## Finding a crystal with a chosen longitudinal speed of sound among crystals of four elements

This search looks among 11 crystals of four elements for one whose longitudinal speed of sound is 6.6 km/s within 0.1 km/s, calculating candidates one by one with PET-OMat-S in UPET 0.3.1.

The table below gives the known mean atomic mass of each candidate.

| candidate | mean atomic mass (u) |
|---|---|
| Ta2W4CN5 (Cm) | 98.3 |
| GaIn3As2N2 (Pm) | 74.0 |
| Ge2SnTe2Se (P3m1) | 99.7 |
| HfV2WN4 (P3m1) | 65.0 |
| Ni5IrWMo (Amm2) | 95.7 |
| Ti4CoNiCu2 (P4mm) | 54.5 |
| MnIn2FeO6 (P-6m2) | 43.6 |
| Sc2AlBiO6 (R3) | 42.2 |
| CoNi2Sn2S2 (C2/m) | 68.3 |
| Ag2Bi2SeS3 (R-3m) | 101.1 |
| Ga5InAs3P3 (P31m) | 65.1 |

Since earlier results for crystals of four elements show a higher mean atomic mass mostly accompanying a lower longitudinal speed of sound, the search among them relied on this tendency.

The search starts with Ag2Bi2SeS3, for which the longitudinal speed of sound is 3.3 km/s. With the result too low, the search moves to MnIn2FeO6, whose mean atomic mass of 43.6 u is lower, and obtains 6.4 km/s. Since the result lies below the target, we turn to a crystal with a lower mean atomic mass, namely Sc2AlBiO6 (42.2 u), which yields 6.6 km/s. The search thus ends with this crystal as the one that was sought.